# Which of the crystals of space group Imm2 has the wanted isotopically pure lattice thermal conductivity at 300 K

The isotopically pure lattice thermal conductivity at 300 K is to be 15.44 W/(m K), within 0.70 W/(m K), for one of 9 crystals of space group Imm2. Candidates are calculated singly with PET-OMat-S, using UPET.

The candidates and their transverse speeds of sound, as found in earlier calculations, are given in the table.

```
candidate   transverse speed of sound (km/s)
GaIn4Sb2P3                              2.29
AlGa2Sb2As                              2.55
Cd3TeSeS                                1.71
GaIn4As2P3                              2.52
BeHg2S3                                 1.94
Ga2InSb3                                2.10
In3Sb2P                                 2.06
Ga2Se2S                                 2.17
Ga2InP3                                 3.08
```

Earlier results suggest that, for crystals of space group Imm2, a higher transverse speed of sound usually comes with a higher isotopically pure lattice thermal conductivity at 300 K, so we choose accordingly.

1. The calculation for Ga2Se2S, taken first, gives 7.63 W/(m K).
2. Below target, so the next candidate has a higher transverse speed of sound. This is GaIn4As2P3, at 2.52 km/s, giving 17.20 W/(m K).
3. Too high. We therefore take GaIn4Sb2P3, whose transverse speed of sound is lower (2.29 km/s), and obtain 7.95 W/(m K).

Conclusion: the search, which took three runs, did not turn up a suitable crystal. By the guiding rule and the values obtained, the transverse speed of sound ought to lie between 2.29 km/s and 2.52 km/s. No untried candidate is in that range. The result nearest to it came from GaIn4As2P3, at 17.20 W/(m K).